Control of band gap in Zr3HfO8 (Amm2) by biaxial strain in the (001) plane

Using Quantum ESPRESSO 7.5 at the PBEsol level, we search for the biaxial strain in the (001) plane at which Zr3HfO8 (Amm2) attains a band gap of 4.179 eV, to within 0.020 eV. The settings considered here are limited to -3, -1.5, 0, +1.5 and +3 %.

Starting at 0 %, we obtain 4.102 eV.

This falls short of the target, and a single run does not indicate the direction of change, so a second run is performed at -1.5 %, giving 4.178 eV. The result agrees with 4.179 eV to within the tolerance, so the search ends here, after two runs in total.